At which strain along [001] under uniaxial stress does the density of MnFe2Ni7Pt2 (Pmmm) reach 11.06 g/cm³, within 0.01 g/cm³? This is determined here through PET-OMat-S calculations in UPET 0.3.1. Results can be obtained at -1, 0, +1 and +2 %. Intermediate or additional settings are not available.

Starting at −1 %, the value obtained is 11.16 g/cm³.

At this stage the result is too high. It is known that stretching a crystal usually lowers its density. The search therefore moves to 0 %, where the value is 11.13 g/cm³.

On a linear estimate from the last two runs, about +2.3 % is required. The run at +2 %, closest to this, gives 11.06 g/cm³.

The target is thereby reached within the tolerance, which ends the search after a total of three runs.